Among 16 crystals that contain oxygen, we calculate the mean nearest-neighbour distance of one candidate at a time with PET-OMat-S+D3(BJ) in UPET 0.3.1, looking for one within 0.0200 Å of 2.2654 Å. What we already know is the mean atomic mass of each crystal:

```
candidate   structure  mean atomic mass (u)
LiAlO2           R-3m                  16.5
HfO2         fluorite                  70.2
TbVO4        I4_1/amd                  45.6
Zr3GeO8         I-42m                  39.5
MgSe2O5          C2/c                  32.8
RbLaMgMoO6      F-43m                  44.1
Ca2TiSnO6        I4/m                  34.3
NaLiAlCoO4         Cm                  22.5
CuScO2       P6_3/mmc                  35.1
Li2ZrSO6           R3                  23.3
KCO2             C2/m                  20.8
LiLaSb2O7       I-4m2                  45.6
TaSbO5           I4mm                  54.7
YVO4         I4_1/amd                  34.0
MgCdSn2O6          Cm                  47.0
LaZnSbO        P4/nmm                  85.5
```

Among crystals that contain oxygen, a higher mean atomic mass has mostly gone together with a larger mean nearest-neighbour distance in earlier results. That helps decide which candidate to try.

Our first calculation, for TbVO4, gives 1.8315 Å.

That falls short of the target, which points to a higher mean atomic mass. The choice is LaZnSbO, with a mean atomic mass of 85.5 u, and it comes out at 2.5621 Å.

The linear estimate from the last two results is a mean atomic mass of about 69.3 u. That makes HfO2, with 70.2 u, the nearest remaining match, and it gives 2.1852 Å.

Here the search runs out of options. The results and the rule behind the search agree that the mean atomic mass should lie between 70.2 u and 85.5 u, and no candidate we have not yet tried comes within those bounds. For comparison, HfO2 got closest, at 2.1852 Å.